The aim was to find which of 12 crystals that contain gallium had a band gap of 2.8 eV, within 0.1 eV. The band gap was calculated for one candidate at a time with HSE06@PBE in GPAW 26.7.0. Before these calculations, the structures had been relaxed with PBEsol.

For all candidates the mean atomic mass was known in advance:

| candidate | structure | mean atomic mass (u) |
|---|---|---|
| Al4GaIn5P10 | Pm | 53 |
| Sr2NbGaO6 | P4/mmm | 43 |
| AlGa2Sb3 | P6_3mc | 89 |
| Al3GaH12 | R-3m | 10 |
| AlGa2In2P5 | Cm | 55 |
| YGaN2 | Pmc2_1 | 47 |
| AlGa2InSb4 | Pmm2 | 96 |
| GaIn3Cd2O8 | R-3m | 55 |
| AlGa5In2As8 | I-4m2 | 75 |
| GaBiO3 | R-3 | 65 |
| YAl4GaN6 | Cm | 29 |
| Al2GaIn2Sb5 | Imm2 | 96 |

The candidates were ordered using earlier results for crystals that contain gallium: in those, a higher mean atomic mass mostly meant a smaller band gap.

For AlGa2InSb4, the first candidate, the band gap came out as 0.8 eV. The result was too low. Next came Al4GaIn5P10, with a lower mean atomic mass of 53 u, which gave 2.0 eV. A straight line through the last two results put the target at a mean atomic mass of about 24 u. Of the candidates left, YAl4GaN6 came nearest, at 29 u, and gave 4.0 eV. By a straight line through the last two points, the target lay at a mean atomic mass of about 43 u. Among the remaining candidates Sr2NbGaO6 was nearest (43 u) and gave 2.8 eV. This was the crystal that was sought, and the search stopped after four runs.